Which of 14 crystals that contain bismuth has a minimum direct gap of 4.27 eV, within 0.10 eV? To answer this, the candidates are calculated one at a time with HSE06 in VASP 6.6.1.

Earlier calculations give the mean nearest-neighbour distance for every candidate. They are listed below.

```
candidate   structure  mean nearest-neighbour distance (Å)
AgBiSe2           R3m                                 2.70
NaBeBi       P6_3/mmc                                 2.77
AlBiO3           R-3c                                 2.00
Ca8Bi3SbO2       Amm2                                 2.72
GaAg2BiS4       I-42m                                 2.41
Ba2TaBiO6        C2/m                                 2.17
GaBiO3             Cm                                 1.95
BaBiO3            R-3                                 2.25
CuSiBiS           R3m                                 2.32
Ga4BiAs3        P-43m                                 2.51
Ba4BiPO          I4mm                                 2.89
Si2Bi2O7        Fd-3m                                 1.93
CsNa2Bi       Heusler                                 3.54
SrBi2O6         P-31m                                 2.15
```

For crystals that contain bismuth, a larger mean nearest-neighbour distance mostly goes with a smaller minimum direct gap. The search uses this as a guide.

GaAg2BiS4 is the first candidate. Its minimum direct gap is 1.90 eV.

Since this is too low, Si2Bi2O7 is chosen next. Its mean nearest-neighbour distance, 1.93 Å, is smaller. It gives 4.61 eV.

A straight line through the last two results puts the target at a mean nearest-neighbour distance of about 1.99 Å. Of the candidates left, AlBiO3 comes nearest, at 2.00 Å. It gives 3.73 eV.

The result is too low. The next candidate is GaBiO3, with a smaller mean nearest-neighbour distance of 1.95 Å. It gives 4.22 eV.

That matches the target. No further crystal needs to be checked.